A Young's modulus of 178 GPa, within 4 GPa, is the target of this search among 10 crystals of space group P2/m that contain platinum. For each candidate, the Young's modulus is obtained from a separate SevenNet-l3i5 calculation in SevenNet. Values of formation energy from earlier calculations are given for each candidate in the following table.

| candidate | formation energy (eV/atom) |
|---|---|
| Al7Co3Ni2Pt2 | −0.75 |
| Ni2PtSi4Ge | −0.31 |
| Co4NiCu2Pt | 0.03 |
| Mn3Co2Pt5 | −0.25 |
| CoNiPt2 | −0.04 |
| Al7Co5Pt2 | −0.74 |
| FeCo2Pt | −0.07 |
| FeNiPt2 | −0.10 |
| CoNi2Pt | 0.00 |
| Al7Ni5Pt2 | −0.75 |

Candidates are selected using a trend found in earlier results for crystals of space group P2/m that contain platinum: those with a higher formation energy mostly have a higher Young's modulus.

As the first candidate, CoNi2Pt is calculated, and its Young's modulus comes out as 218 GPa. This result is above the target, so a crystal with a lower formation energy is taken next: Mn3Co2Pt5, whose formation energy is −0.25 eV/atom. It gives 192 GPa. From the last two results, a linear estimate points to a formation energy of roughly −0.38 eV/atom. Among those left, Ni2PtSi4Ge is closest with −0.31 eV/atom. It returns 113 GPa. The search was concluded without a match after three runs. Based on the results obtained and the rule used to guide the search, the sought crystal is expected to have a formation energy between −0.31 eV/atom and −0.25 eV/atom, but none of the untried candidates falls within this range. The closest result was obtained for Mn3Co2Pt5, with 192 GPa.